What we set out to find was the biaxial strain in the (001) plane that brought the volume per atom of NiPS3 (C2/m) to 17.77 Å³ within 0.03 Å³, using PBE+D3(BJ) calculations in VASP. Only the settings -1, -0.5, 0, +0.5 and +1 % are admissible for the calculations.

The first run, at 0 %, gave 17.64 Å³. At this point the value was too low. We knew that stretching a crystal usually gives it more volume, so we moved to +0.5 %, which gave 17.78 Å³. This was close enough to 17.77 Å³, so no further runs were needed. For exactly 17.77 Å³, interpolating between the runs gave a setting of about +0.464 %.